The search covers 11 crystals that contain sulfur and seeks a longitudinal speed of sound of 6.662 km/s, within 0.100 km/s, using PBEsol in VASP for one candidate after another.

The table below lists the volume per atom for each candidate, taken from earlier calculations.

```
candidate,volume per atom (Å³)
GeSnSeS (R3m),22.81
LiNbS2 (P6_3/mmc),15.35
MgPb2S3 (P-3m1),22.92
TiAg4S4 (I-42m),20.93
Na8SeS3 (Pm-3m),23.52
AlIn3S4 (Pm),22.39
MgTiS3 (R-3),18.69
Cd3HgSeS3 (P3m1),25.83
Mg2Zn3SeS4 (I-4m2),21.11
CuBS2 (I-42d),13.78
Na3Lu2YS6 (C2/m),21.47
```

For crystals that contain sulfur, earlier results link a larger volume per atom to a lower longitudinal speed of sound in most cases. The choice of the next candidate follows this trend.

The search starts with TiAg4S4, whose longitudinal speed of sound comes out at 3.755 km/s. The result falls short of the target. The search moves to a smaller volume per atom and takes CuBS2 (13.78 Å³), which gives 7.219 km/s. A straight line through the last two results reaches the target at a volume per atom near 14.93 Å³. Nearest among those left is LiNbS2 (15.35 Å³), with a result of 6.232 km/s. After three runs, the search stops with no crystal found. The results and the guiding rule give the wanted crystal a volume per atom between 13.78 Å³ and 15.35 Å³, yet none of the untried candidates lies there. LiNbS2 comes closest, with 6.232 km/s.